### Finding the strain along [0001] under uniaxial stress that gives Zn3GaInO6 (R3m) its wanted effective hole mass

At which strain along [0001] under uniaxial stress does the effective hole mass of Zn3GaInO6 (R3m) reach 0.924 mₑ, within 0.005 mₑ? Calculations with PBE+D3(BJ) in CP2K answer this. A relaxation with PBE precedes these calculations and supplies the structures. The available runs use -3, -1.5, 0, +1.5 and +3 %, and nothing lies in between.

A first run at 0 % returns 0.896 mₑ. The value is too low, but one run cannot tell us the direction. So we try +1.5 % and obtain 0.876 mₑ. From a straight line through the last two points, the target lies at about -2.1 %. The nearest setting, -1.5 %, gives 0.921 mₑ. With this value inside the tolerance, no further run is needed.